At which biaxial strain in the (100) plane does the minimum direct gap of PbBiClO2 (Cmcm) come to 1.942 eV, within 0.006 eV? Calculations with PBEsol in FLEUR answer the question. Runs exist only at the following settings: -3, -2, -1 and 0 %.

The search begins at 0 %, which gives 1.979 eV. A value that is too high at the outermost setting leaves only one direction open. The search therefore tries −2 % next and obtains 1.899 eV. A straight line through the two latest runs hits the target at roughly −0.9 %. At −1 %, the nearest available setting, the result is 1.942 eV. This value falls within the tolerance of the target, so the search ends here after three runs.